**Searching crystals that contain molybdenum for a given volume per atom**

I wanted to find, among 15 crystals that contain molybdenum, one with a volume per atom of 18.60 Å³ give or take 0.50 Å³. Each candidate was calculated in turn with rev-vdW-DF2 in VASP 6.6.1. The table below gives the known mean atomic mass of each candidate.

```json
[
  {"candidate": "ReMoTeSe3 (P3m1)", "mean atomic mass (u)": 107.78},
  {"candidate": "W3MoTe6Se2 (Pmm2)", "mean atomic mass (u)": 130.92},
  {"candidate": "WMoBr4O4 (Pm)", "mean atomic mass (u)": 66.34},
  {"candidate": "TaMoS4 (P-3m1)", "mean atomic mass (u)": 67.52},
  {"candidate": "Nb2Mo2CN3 (P3m1)", "mean atomic mass (u)": 53.97},
  {"candidate": "MoSnSe4 (P2/m)", "mean atomic mass (u)": 88.42},
  {"candidate": "MoS3 (Pnma)", "mean atomic mass (u)": 48.03},
  {"candidate": "CdMoSeO6 (P-42_1m)", "mean atomic mass (u)": 42.59},
  {"candidate": "MoSnTe3Se (P3m1)", "mean atomic mass (u)": 112.74},
  {"candidate": "WMo3Se4S4 (Pm)", "mean atomic mass (u)": 76.32},
  {"candidate": "MoSnSe2S2 (Cm)", "mean atomic mass (u)": 72.79},
  {"candidate": "PtMoSe4 (P-6m2)", "mean atomic mass (u)": 101.15},
  {"candidate": "TaMoSeS3 (P3m1)", "mean atomic mass (u)": 75.34},
  {"candidate": "Ti3MoSe6S2 (P3m1)", "mean atomic mass (u)": 64.79},
  {"candidate": "HfMoTe4 (P-6m2)", "mean atomic mass (u)": 130.81}
]
```

For crystals that contain molybdenum, earlier results show that those with a higher mean atomic mass mostly have a larger volume per atom, so I used that to guide the choice. The first run, on W3MoTe6Se2, gives 24.29 Å³. Since the value is too high, the next choice is PtMoSe4, whose mean atomic mass is lower at 101.15 u. The result is 20.93 Å³. The straight line through the last two points hits the target around a mean atomic mass of 80.51 u. WMo3Se4S4 is closest among the rest, with 76.32 u, and gives 19.21 Å³. Fitting a straight line to the last two results, the target should be at a mean atomic mass of roughly 67.51 u. The closest remaining candidate is TaMoS4 (67.52 u), which gives 18.62 Å³. That matches 18.60 Å³, so this is the crystal I was after, found in four runs.